# Hf4CdPt (C2/m): search over thickness of a film with (100) faces for a target density of states near the Fermi level

Goal: a density of states near the Fermi level of 1.23 states/eV per atom (within 0.06 states/eV per atom) for Hf4CdPt (C2/m), to be reached by adjusting the thickness of a film with (100) faces. All runs used PBEsol in GPAW. We could run the calculations at 5.6, 11.3, 16.9 and 22.6 Å, and at no other settings.

Run 1 was made at 16.9 Å and gave 1.09 states/eV per atom.

Since the value was too low and one run gave no direction, the next run was placed at 22.6 Å. Result: 0.96 states/eV per atom.

The last step went the wrong way, so the next run was at 5.6 Å, on the other side. It gave 2.06 states/eV per atom.

Target bracketed by 5.6 Å and 16.9 Å. Next run at 11.3 Å, in between: 1.27 states/eV per atom.

That met the target within the tolerance. The search was closed after four runs.

Runs, in the order made:

```
thickness (Å),DOS within 0.2 eV of the Fermi level (states/eV per atom)
16.9,1.09
22.6,0.96
5.6,2.06
11.3,1.27
```